The question addressed here is the biaxial strain in the (0001) plane needed for the density of Ta3AlC2 (P6_3/mmc) to reach 12.25 g/cm³ within 0.03 g/cm³. It is answered by PBEsol calculations run in Quantum ESPRESSO. Calculations are available only at 0, +1.2, +2.4 and +3.6 %.

A first calculation at 0 % yields 12.61 g/cm³.

So far the value is too high. It is known that stretching a crystal usually lowers its density. The next run accordingly used +2.4 % and obtained 12.26 g/cm³.

The result is close enough to 12.25 g/cm³ to lie within the tolerance, so the search stops here.